Among 9 point defects in crystals that contain hafnium, a crystal with a defect formation energy of 0.42 eV (tolerance 0.10 eV) was sought. Each candidate was calculated in turn with PET-OMat-S in UPET.

Earlier calculations had given the following values of outward shift of the neighbours for the candidates.

| candidate | crystal structure | defect | mean outward shift of neighbours (Å) |
|---|---|---|---|
| Hf2Ti3CN4 | R3m | Ti-on-Hf antisite (next to 3 C and 3 N), cell of 40 atoms | -0.04 |
| ZrHfH4 | C2/m | Hf-on-Zr antisite, cell of 24 atoms | -0.02 |
| Sr2ZrHfO6 | P4/mbm | Zr-on-Hf antisite, cell of 40 atoms | 0.01 |
| ZrHfTiN3 | P3m1 | Ti vacancy, cell of 23 atoms | 0.09 |
| HfCo2 | cubic Laves | Co vacancy, cell of 23 atoms | -0.02 |
| Hf5CN4 | I4/m | Hf vacancy (next to 2 C and 4 N), cell of 29 atoms | 0.09 |
| Hf2Ti2CN3 | R-3m | C vacancy, cell of 31 atoms | 0.04 |
| ZrHfO4 | P-4m2 | Zr-on-Hf antisite, cell of 24 atoms | 0.02 |
| HfTaNbC3 | I4mm | Hf-on-Nb antisite, cell of 30 atoms | 0.01 |

Among point defects in crystals that contain hafnium, earlier data showed outward shift of the neighbours and defect formation energy mostly rising together: a larger outward shift of the neighbours usually meant a higher defect formation energy. Candidates were picked accordingly.

The Hf-on-Zr antisite in ZrHfH4 was calculated first. Its defect formation energy came out at 0.28 eV. To bring the value up, a larger outward shift of the neighbours was needed. The Zr-on-Hf antisite in Sr2ZrHfO6, at 0.01 Å, was calculated and returned 0.46 eV. The result met the target of 0.42 eV within the tolerance, so this was the crystal being sought.